# Targeting a specified lattice parameter c in ZrO2 (Pnma) through control of share of O replaced by S

The question addressed is which share of O replaced by S brings the lattice parameter c of ZrO2 (Pnma) to 8.100 Å, within 0.080 Å. Answers are obtained from PBEsol calculations carried out in the unnamed plane-wave code. Calculations are available only at the following settings: 0, 25, 75 and 100 %.

The first run, at 75 %, gives 7.393 Å. As the result falls short of the target and its dependence on the setting is not yet known, a second point is taken at 25 %, which gives 7.097 Å. The last step moved away from the target. The next run is therefore made on the other side, at 100 %, and gives 8.109 Å. This agrees with the target of 8.100 Å within the tolerance, and the search ends after three runs.